The task is to set the pressure so that the volume per atom of YNi2B2C (I4/mmm) is 10.405 Å³, give or take 0.040 Å³. We use SevenNet-0 calculations in SevenNet. The runs are limited to 0, 5, 10 and 15 GPa.

We start at 15 GPa. The result is 10.179 Å³.

The result was too low, so the setting had to change. From physics, pressure lowers the volume per atom. This points to 5 GPa, which gave 10.625 Å³.

The last two runs give a linear estimate of about 9.9 GPa. The nearest available setting is 10 GPa. It gives 10.396 Å³.

That is close enough to the target of 10.405 Å³. The search stops here.